The thickness of a film with (11-20) faces giving a surface energy of 0.820 J/m² ± 0.005 J/m² for ZnCdO2 (P3m1) is sought. Runs are made with PBEsol in VASP. Calculations can be carried out at 5.1, 6.8, 8.4 and 10.1 Å and at no other settings.

Run 1, at 10.1 Å: 0.723 J/m². The first run was made at an end of the available range and gave a value that was too low, so only settings on one side remain. 8.4 Å was run next and gave 0.744 J/m².

Further in the same direction, at 5.1 Å, a value of 0.819 J/m² is found. The value is within the tolerance, and the search was stopped here, after three runs.